Which share of Cu replaced by Pd gives Cu3Ag (C2/m) a lattice parameter b of 2.6637 Å, within 0.0010 Å? Runs with PBEsol in VASP 6.6.1 settle it. Runs are possible only at the following settings: 0, 3.7, 5.56 and 8.33 %.

First run: 8.33 %, result 2.6721 Å.

Starting at the extreme setting left a value that is too high. Every remaining setting lies on one side. The next run uses 5.56 % and gives 2.6639 Å. That result is close enough to 2.6637 Å. The search stops after two runs.